Matching a required volume per atom within crystals of two elements

This entry searches 13 crystals of two elements for a volume per atom of 16.19 Å³ within 0.90 Å³, calculating one candidate at a time by BLYP in VASP.

Each candidate's mean atomic mass is given below. These values are known before the search starts.

| candidate | mean atomic mass (u) |
|---|---|
| AlCl (rock salt) | 31.2 |
| RhO2 (fluorite) | 45.0 |
| PdPt (R-3m) | 150.8 |
| SiC (zinc blende) | 20.0 |
| MgTe2 (P4/mmm) | 93.2 |
| PbF2 (fluorite) | 81.7 |
| CaH4 (Pm-3m) | 8.8 |
| Si3N4 (P-43m) | 20.0 |
| AuW (zinc blende) | 190.4 |
| Ta3Cu (I4/mmm) | 151.6 |
| SrO (rock salt) | 51.8 |
| In2O3 (R-3c) | 55.5 |
| Au2Pb (cubic Laves) | 200.4 |

I choose candidates with the help of earlier results for crystals of two elements: in these, the mean atomic mass and the volume per atom mostly rise together, so a higher mean atomic mass points to a larger volume per atom.

A first calculation, for SrO, gives a volume per atom of 18.16 Å³. The value exceeds the target. Next comes AlCl, with a lower mean atomic mass of 31.2 u, and it gives 31.59 Å³. With AlCl the value moved the wrong way, which shows that mean atomic mass is not the only factor. I carry on. To bring the value down I take CaH4, whose mean atomic mass of 8.8 u is lower. It yields 15.37 Å³. With 15.37 Å³, CaH4 meets the target of 16.19 Å³. The search took three runs.